The aim is to find, among 9 crystals of four elements, one with a band gap of 1.96 eV, within 0.08 eV. Candidates are calculated one after another with LDA in GPAW. Before these calculations, the structures had been relaxed with r2SCAN. For each candidate, the mean atomic mass is already available:

```
candidate           mean atomic mass (u)
ZrTi2GeO8 (Cm)                      32.3
Mg2TaSb3O12 (Cmm2)                  43.7
NbSnPb2O6 (P4/mmm)                  72.2
SnGeSiC (Pmm2)                      57.9
ZnGaCuSe3 (Cm)                      72.6
MgZnPI (Pmm2)                       61.9
Cu2HgSiS4 (Pmn2_1)                  60.5
InAg2BSe4 (I-4)                     82.2
Cs2CuPbBr6 (Fm-3m)                 101.6
```

In crystals of four elements, as earlier results show, the band gap mostly falls as the mean atomic mass rises: a higher mean atomic mass goes with a smaller band gap. This guides the search.

1. First comes MgZnPI, with a band gap of 1.41 eV.
2. Since the value is too low, Mg2TaSb3O12 is chosen next for its lower mean atomic mass, 43.7 u. It gives 1.94 eV.

The result meets the target value 1.96 eV. This crystal is the one sought, found after two runs.